Candidates are taken from 9 crystals of space group Cmmm that contain oxygen and calculated one by one with SIESTA at the LDA level, until one has a net spin moment per atom within 0.010 μB of 0.313 μB. Input structures: relaxed with PBE. The density of states near the Fermi level of each candidate is known from earlier calculations:

```
candidate  DOS within 0.2 eV of the Fermi level (states/eV per atom)
TiRuO4                                                         0.625
TaCrS2O2                                                       0.403
NbRuO4                                                         0.666
TaVO4                                                          0.601
VCrS2O2                                                        0.477
TiTaO4                                                         0.652
NbCrS2O2                                                       0.424
CrPS2O2                                                        0.382
NbVO4                                                          0.621
```

The choice of the next candidate follows a trend seen in earlier results for crystals of space group Cmmm that contain oxygen: a higher density of states near the Fermi level mostly comes with a smaller net spin moment per atom.

1. Candidate 1: TiRuO4, result 0.139 μB.
2. Too low. Next candidate with a lower density of states near the Fermi level: VCrS2O2 (0.477 states/eV per atom), result 0.486 μB.
3. The value is too high. TaVO4, whose density of states near the Fermi level is higher at 0.601 states/eV per atom, is calculated next and gives 0.328 μB.
4. Fitting a straight line to the last two points gives a density of states near the Fermi level of about 0.613 states/eV per atom. NbVO4, at 0.621 states/eV per atom, is the nearest match left. It yields 0.307 μB.

This crystal is the one that was looked for.